There are 15 crystals of three elements to choose from, and the target is a Debye temperature of 414.10 K, within 10.00 K. Each candidate gets its own PET-OMat-S calculation in UPET 0.3.1.

Each candidate's volume per atom has been calculated before, and the values are listed below.

| candidate | volume per atom (Å³) |
|---|---|
| KNa2P (Heusler) | 24.01 |
| Cd2TeSe (R3m) | 33.07 |
| Ni6Si5Ge (Pmm2) | 11.85 |
| TaTlPt (half-Heusler) | 21.05 |
| Mg2SeS (P-4m2) | 24.97 |
| TlMo6Te8 (R-3) | 26.19 |
| KCdF3 (cubic perovskite) | 17.85 |
| Pb7TeSe6 (C2/m) | 30.76 |
| Mg4As2Te (P-6m2) | 30.44 |
| AgPSe (Pnma) | 23.41 |
| Co3Ir3W2 (Amm2) | 13.38 |
| NaInS2 (I-42d) | 27.58 |
| Ga3P2N (P3m1) | 17.75 |
| HfGeN2 (C2/m) | 12.92 |
| CoNi2Cu (P4mm) | 11.03 |

Guided by earlier results for crystals of three elements, the search relies on the finding that those with a larger volume per atom mostly show a lower Debye temperature.

Starting with TlMo6Te8, the calculation gives 191.42 K. To bring the value up, a crystal with a smaller volume per atom is chosen: CoNi2Cu, at 11.03 Å³. It gives 444.92 K. A straight line through the last two results puts the target at a volume per atom of about 12.87 Å³. Of the candidates left, HfGeN2 comes nearest (12.92 Å³), and it gives 395.64 K. The last two points suggest, along a straight line, a volume per atom near 12.21 Å³. Among those left, Ni6Si5Ge is closest at 11.85 Å³, and its result is 413.04 K. This is the crystal the search was looking for, found after four runs.